We want to find the biaxial strain in the (001) plane at which Al2GaInO6 (Cm) has a volume per atom of 10.21 Å³, to within 0.01 Å³. The calculations use LDA in VASP 6.6.1. In this set of calculations, runs are possible at -1, -0.5, 0, +0.5 and +1 % and nowhere in between.

Starting at 0 %, we obtain 10.10 Å³. We are too low at the moment. Recall that stretching a crystal usually gives it more volume. Following that, we try +1 % next, which gives 10.21 Å³. This lands close enough to 10.21 Å³, and we stop.